Calculations with PBEsol in the unnamed code were used to find the isotropic strain at which MgSe (rock salt) attains a band gap of 1.92 eV, within 0.01 eV. Runs are restricted to the settings -3, -2.5, -2, -1.5, -1, -0.5, 0, +0.5, +1, +1.5, +2, +2.5 and +3 %.

A first run was made at +0.5 % and gave 1.75 eV. As the value was too low and the direction of change was not yet known, a second run was made at +1.5 %. It gave 1.71 eV. A linear estimate from the last two runs places the target near -3.75 %. The run was made at -3 %, the closest setting available, and gave 1.92 eV. The target of 1.92 eV was thus met within the tolerance, and no further runs were made.